The biaxial strain in the (0001) plane required for the minimum direct gap of Zr3Ge3N8 (R3) to reach 3.382 eV, within a tolerance of 0.020 eV, is located by a series of HSE06@PBE runs in GPAW 26.7.0. The crystal structures were not relaxed in these calculations but taken from a prior relaxation with r2SCAN. The search was confined to the discrete settings -2, -1, 0, +1 and +2 %.

An initial run at 0 % yields 3.480 eV. Since the value is too high and its dependence on the setting is not yet known, a run at +2 % is added, giving 3.279 eV.

The target is estimated at roughly +1.0 % by a straight line through the last two points. The calculation is performed at the nearest available setting, +1 %, giving 3.393 eV. The result falls within the tolerance, and the search was terminated at this point.

Every run is reported in the table below in the order in which it was made.

```
strain (%)  minimum direct gap (eV)
0                             3.480
2                             3.279
1                             3.393
```